# Finding the biaxial strain in the (100) plane at which Ca4BiPO (I4mm) reaches a target density

Question: at which biaxial strain in the (100) plane does the density of Ca4BiPO (I4mm) reach 4.003 g/cm³, within 0.004 g/cm³? Calculations with PBE in VASP answer it. Runs are possible only at -0.5, 0, +0.5 and +1 %.

We start at 0 % and get 3.976 g/cm³. Because stretching a crystal usually lowers its density, a value that is too low calls for a step toward -0.5 %. That run yields 4.005 g/cm³. This lies within the tolerance, so the search ends after two runs. The runs, interpolated, place exactly 4.003 g/cm³ at roughly -0.466 %.